## Selecting from crystals of space group P4/mmm that contain indium by density of states near the Fermi level

Among 10 crystals of space group P4/mmm that contain indium, I searched for one whose density of states near the Fermi level is 0.412 states/eV per atom to within 0.008 states/eV per atom. Each candidate was calculated separately with PBE in GPAW.

From earlier calculations I already have the mean nearest-neighbour distance for every candidate, as shown in the following table.

| candidate | mean nearest-neighbour distance (Å) |
|---|---|
| ZnInAg6 | 2.89 |
| InAg6Sn | 2.99 |
| InAu6Sn | 3.00 |
| InAg | 3.08 |
| MgInHC | 2.20 |
| InCu6Sn | 2.74 |
| GaInBi2 | 3.31 |
| Mg6InSn | 3.17 |
| NaInO | 2.30 |
| LuGaIn2 | 3.14 |

Among crystals of space group P4/mmm that contain indium, earlier results indicate that a larger mean nearest-neighbour distance usually comes with a higher density of states near the Fermi level. This tells me which candidate to try.

I started with InAu6Sn and obtained 0.333 states/eV per atom. The result is below the target. Next came GaInBi2, with a larger mean nearest-neighbour distance of 3.31 Å, which gave 0.550 states/eV per atom. A straight line through the last two results puts the target at a mean nearest-neighbour distance of about 3.11 Å. Of the remaining candidates, InAg comes nearest (3.08 Å), and it gave 0.361 states/eV per atom. The two latest results, joined by a straight line, point to a mean nearest-neighbour distance of roughly 3.14 Å. I chose LuGaIn2, whose mean nearest-neighbour distance of 3.14 Å is closest, and got 0.409 states/eV per atom. This is the crystal the search was meant to find, and no further candidates need checking.